Screening of boron-doped crystals that contain nitrogen by substitution energy

The question addressed was which of 10 boron-doped crystals that contain nitrogen would have a substitution energy of 3.025 eV with a tolerance of 0.100 eV. Calculations with MACE-MPA-0 in MACE were performed on one candidate at a time. For each candidate, the change in volume per atom obtained in earlier calculations is listed in the table that follows.

| candidate | crystal structure | defect | change in volume (%) |
|---|---|---|---|
| ZrN | rock salt | B-doped, cell of 32 atoms | 0.9 |
| Zr2Hf2CN3 | R-3m | B-doped, cell of 32 atoms | 1.2 |
| Hf2CN | C2/m | B-doped, cell of 32 atoms | 0.8 |
| Si2GeN4 | I-42d | B-doped, cell of 28 atoms | −4.5 |
| Zr2HfTi2N5 | Cm | B-doped, cell of 30 atoms | 0.8 |
| Hf3TiN4 | C2/m | B-doped, cell of 48 atoms | 0.5 |
| CaCN2 | R-3m | B-doped, cell of 32 atoms | 0.3 |
| Ti8CN3 | P-4m2 | B-doped, cell of 24 atoms | 1.3 |
| TaCr3CN3 | P3m1 | B-doped, cell of 32 atoms | 0.0 |
| Ti4CN | I-4m2 | B-doped, cell of 30 atoms | 1.1 |

In earlier results for boron-doped crystals that contain nitrogen, crystals whose change in volume per atom was larger mostly also had a higher substitution energy. Candidates were chosen with this in mind.

The first calculation, for B-doped ZrN, yielded 1.505 eV. The value lay below the target, so the search moved to a larger change in volume per atom. For B-doped Ti8CN3, with 1.3 %, the calculation gave 3.064 eV. This crystal matched the target of 3.025 eV, and the search ended after two runs.